## CrFeB8 (P2/m): the strain along [100] under uniaxial stress required for a given transverse strain

The question was at which strain along [100] under uniaxial stress the transverse strain of CrFeB8 (P2/m) reaches 0.499 %, within 0.060 %. It was answered by calculations with MACE-MPA-0 in MACE. Calculations are restricted to the settings -3, -1.5, +1.5 and +3 %, and no others can be run.

A first run was made at +3 % and gave −0.588 %.

Because the result so far was too low and a crystal that is stretched in one direction usually shrinks across it, −1.5 % was chosen next. It gave 0.311 %.

By a linear estimate through the last two runs, about −2.4 % would be needed. At −3 %, the nearest setting available, 0.635 % was obtained.

No setting was found that meets the tolerance. The target of 0.499 % lies between the results for the neighbouring settings −3 % and −1.5 %, but neither is close enough. The closest is −3 %, with 0.635 %. A straight line between the two results reaches the target at about −2.4 %.